**Debye temperature across crystals of three elements**

The question is which of 12 crystals of three elements has a Debye temperature of 255.08 K, within 20.00 K. I calculated the Debye temperature for one candidate at a time, with r2SCAN in the unnamed plane-wave code. For all candidates, the mean atomic mass is known beforehand:

```
candidate              mean atomic mass (u)
TaNbBi2 (Imm2)                       172.95
TaWMo2 (F-43m)                       139.17
NiPdSn2 (P-3m1)                      100.63
Mn4Co3Ni (P4/mmm)                     56.91
ZrTaC2 (P4/mmm)                       74.05
TaNb2N3 (R32)                         68.13
VWSi4 (Cmmm)                          57.85
Cr2Pd3Pt5 (Pm)                       139.87
TiPtSi (half-Heusler)                 90.34
Ga3InN4 (P-43m)                       47.50
WMoGe (R3m)                          117.47
TiTaCo6 (P-6m2)                       72.80
```

Earlier results tell us something about crystals of three elements. When the mean atomic mass is higher, the Debye temperature is mostly lower. I relied on that.

The first candidate is NiPdSn2. Its Debye temperature comes out as 276.50 K. That is too high. So the next candidate has a higher mean atomic mass: TaWMo2, at 139.17 u. It gives 375.20 K. With TaWMo2, the rule of thumb failed. Other factors besides mean atomic mass matter here. Since the value lies above the target, TaNbBi2 is chosen for its higher mean atomic mass of 172.95 u. It yields 217.89 K. The value is too low. Next came Cr2Pd3Pt5, with a lower mean atomic mass of 139.87 u. That gives 275.03 K. That settles it, after four runs in total.